Setting the volume per atom of HfS2 (CdI2 type) through control of strain along [11-20] under uniaxial stress

Calculations with LDA in GPAW serve to establish the strain along [11-20] under uniaxial stress at which HfS2 (CdI2 type) attains a volume per atom of 20.760 Å³, within 0.020 Å³. The available runs are restricted to the settings -1, 0, +1 and +2 %.

A first calculation at 0 % gives 20.629 Å³. The last value was too low. Because stretching a crystal usually gives it more volume, the search continued at +2 %, where the value is 20.897 Å³. A straight line through the last two runs reaches the target at about +1.0 %. The nearest available setting is +1 %, which gives 20.765 Å³. The value is within the tolerance of the target, so the search stops here, after three runs in total.